## On the biaxial strain in the (110) plane at which SnO2 (rutile) attains a prescribed volume per atom

At what biaxial strain in the (110) plane does the volume per atom of SnO2 (rutile) come to 12.186 Å³, within a tolerance of 0.040 Å³? This is settled by calculations at the SevenNet-0 level in SevenNet. Calculations are, however, available only at -2, -1, 0, +1 and +2 %, so the answer must be drawn from these settings alone.

Starting at -1 %, one obtains 12.397 Å³. Because stretching a crystal usually gives it more volume, a value that is too high indicates which side of the range to explore. The next run, at -2 %, yields 12.199 Å³. With the target met to within the tolerance, nothing further is required.